Among films with (110) faces, a crystal with the wanted surface energy

Among 10 films with (110) faces, we look for one whose surface energy comes to 1.93 J/m², with a tolerance of 0.06 J/m². We compute the surface energy candidate by candidate, using PET-OMat-S+D3(BJ) in UPET 0.3.1.

Earlier calculations give the mean nearest-neighbour distance of each candidate, as listed below.

| candidate | crystal structure | film | mean nearest-neighbour distance (Å) |
|---|---|---|---|
| HgS(110) | zinc blende | 18.7 Å | 2.5274 |
| CdSiBi2(110) | I-42d | 4.6 Å | 2.6790 |
| Ag4WO4(110) | I4/mmm | 9.9 Å | 2.0992 |
| CuInS2(110) | I-42d | 7.8 Å | 2.2963 |
| GaAlAs2(110) | I-42d | 18.0 Å | 2.4486 |
| NaI(110) | rock salt | 6.8 Å | 3.1394 |
| AlCuTe2(110) | I-42d | 6.4 Å | 2.5631 |
| MgSnAs2(110) | I-42d | 8.7 Å | 2.5925 |
| GaN(110) | zinc blende | 8.0 Å | 1.9139 |
| VCrO4(110) | Cmcm | 9.2 Å | 1.7665 |

Earlier results for films with (110) faces show that those with a larger mean nearest-neighbour distance mostly have a lower surface energy. I use this to guide the choice.

Our first calculation treats CdSiBi2(110) and gives a surface energy of 0.42 J/m².

The value falls short of the target. We therefore try VCrO4(110), which has a smaller mean nearest-neighbour distance of 1.7665 Å, and obtain 1.90 J/m².

That is close enough to 1.93 J/m², and the search ends with this crystal.